The task is to find the biaxial strain in the (001) plane that gives TiSO5 (Pnma) a density of 2.786 g/cm³, to within 0.005 g/cm³. The density is calculated with PBEsol in VASP 6.6.1. Runs are possible at -1.6, -0.8, 0, +0.8 and +1.6 % and at no other setting.

The search starts at 0 %, where the value is 2.762 g/cm³. The value so far is too low. It is known that stretching a crystal usually lowers its density. The next setting is therefore -1.6 %, on the side this points to. It gives 2.809 g/cm³. The last two runs define a straight line. It meets the target at roughly -0.82 %, so the next run is at -0.8 %. The value is 2.785 g/cm³. With this result the target is met within the tolerance. In total the search took three runs.